Using r2SCAN in Quantum ESPRESSO, we compute the density of states near the Fermi level of 11 crystals of two elements one by one until a candidate reaches 0.67 states/eV per atom within 0.02 states/eV per atom. We list the known mean atomic mass of the candidates below.

| candidate | structure | mean atomic mass (u) |
|---|---|---|
| W2Mo3 | C2/m | 131.11 |
| NbSi2 | P6_422 | 49.69 |
| MgSi | Cmcm | 26.20 |
| LaMg2 | cubic Laves | 62.51 |
| V2Cl | C222 | 45.78 |
| ZrAl3 | I4/mmm | 43.04 |
| W2Mo5 | C2/m | 121.06 |
| WN | wurtzite | 98.92 |
| BP | NiAs type | 20.89 |
| HfAl3 | I4/mmm | 64.86 |
| ScSi | Cmcm | 36.52 |

Earlier results for crystals of two elements show that those with a higher mean atomic mass mostly have a higher density of states near the Fermi level, and this guides the choice of candidates.

1. We start with NbSi2 and obtain a density of states near the Fermi level of 0.35 states/eV per atom.
2. This is too low, so we turn to a crystal with a higher mean atomic mass: WN, with a mean atomic mass of 98.92 u, gives 0.68 states/eV per atom.

This crystal is therefore the one we look for, and the search ends.